The question addressed here is what strain along [110] under uniaxial stress gives Co3Ni3PtW (P-4m2) a transverse strain of 0.829 %, to within 0.080 %. Each step is a calculation with CHGNet 0.3.0, carried out in the chgnet package. The available settings are limited to -2, -1, +1 and +2 %.

The search begins at +1 %, which yields -0.439 %. The current value is too low, and a crystal that is stretched in one direction usually shrinks across it. The search therefore continued with -1 %, which produced 0.393 %. From a linear estimate the target should lie at roughly -2.0 %. The run is made at -2 %, the closest available setting, and returns 0.796 %. This is within the tolerance of the target, so the search ends here.

For reference, the runs are summarised below in the order in which they were performed.

| strain (%) | transverse strain (%) |
|---|---|
| 1 | -0.439 |
| -1 | 0.393 |
| -2 | 0.796 |